## Finding the share of Si replaced by Ge that gives CoAgSi2 (Pmc2_1) a target lattice parameter a

Using PET-OMat-S in UPET 0.3.1, we looked for the share of Si replaced by Ge at which the lattice parameter a of CoAgSi2 (Pmc2_1) equals 3.387 Å to within 0.009 Å. The settings open to us are 25, 50, 75 and 100 %, and no runs are possible in between.

Starting from 100 %, the result is 3.479 Å. Since the extreme setting we began with gave a value that was too high, the search could only proceed in one direction. Running 75 % next gave 3.382 Å. That is close enough to the target of 3.387 Å, and no further runs are needed. Interpolated between the runs, the setting for exactly 3.387 Å comes out at about 76.3 %.